I want to find the pressure at which LiLaTi2O6 (I-42m) has a lattice parameter a of 5.2672 Å, to within 0.0050 Å. The runs use PET-OMAD-S in UPET. For reference, the settings that can be run are 0, 3, 6 and 9 GPa. Values in between cannot be computed directly.

I start at 0 GPa, which gives 5.3761 Å. So far the result is too high. It is known that pressure usually shortens the lattice parameters. That points to 6 GPa as the next setting, and it gives 5.3035 Å. A straight line through the last two runs reaches the target at about 9.0 GPa. The nearest available setting is 9 GPa, which gives 5.2675 Å. The target of 5.2672 Å is now met within the tolerance, so the search ends after three runs.

The table below lists all runs described above, in the order in which they were made.

```
pressure (GPa)   a (Å)
0               5.3761
6               5.3035
9               5.2675
```